We search 14 crystals of three elements for a formation energy of 0.32 eV/atom within 0.08 eV/atom. The formation energy of each candidate is calculated separately with PBEsol in VASP 6.6.1.

For all candidates, the mean atomic mass is known in advance, as listed below.

```
candidate,structure,mean atomic mass (u)
In5Sb3P2,Imm2,100.1
ZrW3C2,P6_3/mmc,111.1
V2MoSe6,P4_2/mnm,74.6
Ga2CuSn,Pmm2,80.4
Tl2BC2,I4/mmm,88.7
ZnAgP,half-Heusler,68.1
Zn4Al7Ga,R3m,43.3
CoPdGe,P4/nmm,79.3
MgRh6P4,P-6m2,69.6
BaTiO3,Amm2,46.6
LaRh3B2,P6/mmm,78.2
SiPbSb2,R3m,119.7
GeSn3O8,Cm,46.4
TiAl2Co,Pmn2_1,40.2
```

Among crystals of three elements, a higher mean atomic mass mostly goes with a higher formation energy. This is known from earlier results. We use it to choose the next candidate. For GeSn3O8, the first candidate, the formation energy is -1.67 eV/atom. The value lies below the target. The next choice is In5Sb3P2, with a higher mean atomic mass of 100.1 u. It gives -0.09 eV/atom. Drawing a straight line through the last two results gives a mean atomic mass near 114.0 u. ZrW3C2, with a mean atomic mass of 111.1 u, is the nearest candidate left and yields 0.11 eV/atom. Too low a result calls for a higher mean atomic mass. The candidate SiPbSb2, at 119.7 u, gives 0.34 eV/atom. The crystal therefore meets the target. No further candidates were examined.